### Locating a prescribed lattice parameter c within crystals of space group Pnnm that contain sulfur

This search runs through 10 crystals of space group Pnnm that contain sulfur one at a time, calculating the lattice parameter c with PBEsol in VASP, until one gives 3.9561 Å within 0.0200 Å.

The mean atomic mass of every candidate is already known and is listed below.

| candidate | mean atomic mass (u) |
|---|---|
| RuS2 | 55.1 |
| LiCuS2 | 33.7 |
| LaAuS2 | 100.0 |
| AlS | 29.5 |
| RhS2 | 55.7 |
| GaS | 50.9 |
| CrS2 | 38.7 |
| OsS2 | 84.8 |
| LiAgS2 | 44.7 |
| InS | 73.4 |

The search is guided by earlier results for crystals of space group Pnnm that contain sulfur, in which a higher mean atomic mass mostly came with a larger lattice parameter c.

First, LaAuS2 is calculated. Result: 4.4130 Å.

The value is too high. The candidate InS has a lower mean atomic mass, 73.4 u, and its result is 3.9490 Å.

With this result inside the tolerance, the crystal is identified and the search is complete after two runs.